### Screening crystals of the NiAs type for one particular mean nearest-neighbour distance

Which of 8 crystals of the NiAs type has a mean nearest-neighbour distance of 2.2561 Å, within 0.0100 Å? The mean nearest-neighbour distance is calculated with PBEsol in GPAW 26.7.0, one candidate at a time.

Each candidate comes with a known mean atomic mass:

```
candidate	mean atomic mass (u)
TiAs	61
AlAs	51
AlP	29
NiSi	43
AlN	20
NiGe	66
AlSb	74
NiAs	67
```

Among crystals of the NiAs type, a higher mean atomic mass usually goes with a larger mean nearest-neighbour distance. The search uses this as a guide. First up is TiAs, with a result of 2.5774 Å. This is above the target. A candidate with a lower mean atomic mass should help, and AlP has one, at 29 u. Its result is 2.5172 Å. That is too high, so the next candidate should have a lower mean atomic mass. The choice is AlN, whose mean atomic mass is 20 u. It gives 2.0430 Å. Here the search comes to an end. The results and the guiding rule suggest that the mean atomic mass of the wanted crystal lies between 20 u and 29 u. Every untried candidate lies outside that range. The best result, 2.0430 Å, belonged to AlN. That closes the search after three runs.